The task was to find the biaxial strain in the (001) plane that brought the band gap of HfSi2SnO8 (I-4m2) to 2.753 eV, within 0.020 eV. Each run was a PBEsol calculation done in GPAW. All structures had been relaxed with PBE before we ran the calculations described here. We restricted ourselves to -3.6, -2.4, -1.2 and 0 %, because no calculations could be carried out at any other setting.

The first run, at -1.2 %, gave 2.475 eV.

That was too low. To learn which way the value changed, we ran a second calculation at -3.6 %, which gave 2.763 eV. This met the target of 2.753 eV within the tolerance, so we stopped.